Which of the crystals of space group Cm had the formation energy we wanted

Here the task was to find, among 8 crystals of space group Cm, a crystal with a formation energy of −0.47 eV/atom (tolerance 0.10 eV/atom). We worked through them one by one with SevenNet-0+D3(BJ) calculations in SevenNet.

Earlier calculations had already given us the mean nearest-neighbour distance of all the candidates. They are listed here.

```
candidate,mean nearest-neighbour distance (Å)
Sc2TiSiO7,1.78
Bi3SbTe4S2,2.92
GaInO3,1.97
SrHfTa2O8,1.98
ZnSnO2,2.09
ZrTa2CdO8,1.98
Bi2Sb2Te3Se3,2.92
AlGa3P4,2.35
```

Earlier work on crystals of space group Cm had shown that a larger mean nearest-neighbour distance mostly meant a higher formation energy, so we chose accordingly. The first candidate was GaInO3, and its formation energy came out as −1.73 eV/atom. Since the result was below the target, we moved to a larger mean nearest-neighbour distance and took AlGa3P4 (2.35 Å), which gave −0.45 eV/atom. This was the crystal we wanted, so we stopped there.